For 8 films with (100) faces that contain oxygen I look for a work function of 4.74 eV, allowing 0.05 eV. The work function is calculated in VASP with PBEsol, one candidate after another.

For each candidate, the table gives its mean nearest-neighbour distance from earlier calculations.

| candidate | crystal structure | film | mean nearest-neighbour distance (Å) |
|---|---|---|---|
| CeRuPO(100) | P4/nmm | 4.0 Å | 2.2159 |
| CeBiS2O(100) | P4/nmm | 8.0 Å | 2.4564 |
| Li3AlGa2O6(100) | C2/m | 8.4 Å | 1.8541 |
| MgCuO2(100) | Pmn2_1 | 8.3 Å | 1.8936 |
| Mo2SO3(100) | – | 9 Å, S at the surface | 2.0002 |
| Mg3Zn2O5(100) | C2/m | 4.3 Å | 1.8856 |
| MgZnCdO3(100) | P2_1/m | 5.5 Å | 2.0107 |
| TaWO4(100) | Cmmm | 14.0 Å | 1.9735 |

For films with (100) faces that contain oxygen, earlier results show that a smaller work function mostly comes with a larger mean nearest-neighbour distance. This guides my choice among the candidates.

For Li3AlGa2O6(100), the first candidate, the result is 5.24 eV. That is too high, so I turn to a crystal with a larger mean nearest-neighbour distance: MgZnCdO3(100), whose mean nearest-neighbour distance is 2.0107 Å. It gives 4.09 eV. On a straight line through the last two results the target lies at a mean nearest-neighbour distance of about 1.9222 Å, so I go to MgCuO2(100), which comes nearest among the rest at 1.8936 Å. It yields 5.20 eV. From the last two results, a straight line points to a mean nearest-neighbour distance of about 1.9421 Å. I take TaWO4(100), whose mean nearest-neighbour distance of 1.9735 Å is the closest remaining, and get 4.52 eV. After four runs, I have not found a suitable crystal. The results and the search rule place the mean nearest-neighbour distance of the wanted crystal between 1.8936 Å and 1.9735 Å, and no candidate left untried lies in that interval. The nearest value I obtained was 4.52 eV, for TaWO4(100).